Finding the strain along [110] under uniaxial stress that gives ScN (rock salt) the wanted volume per atom

This part looks for the strain along [110] under uniaxial stress that gives ScN (rock salt) a volume per atom of 10.96 Å³, within 0.01 Å³. All runs use PBEsol in GPAW. The workflow supports runs at -2.4, -1.6, -0.8 and 0 % and at no other settings.

The first run, at 0 %, gives 11.12 Å³. So far the result is too high. We know that stretching a crystal usually gives it more volume, and that points the search toward -1.6 %. The run with -1.6 % gave 11.01 Å³. Drawing a straight line through the last two results puts the target at about -2.33 %. We run at -2.4 %, the closest setting available, and get 10.96 Å³. This meets the target of 10.96 Å³ within the tolerance, so no further runs are needed.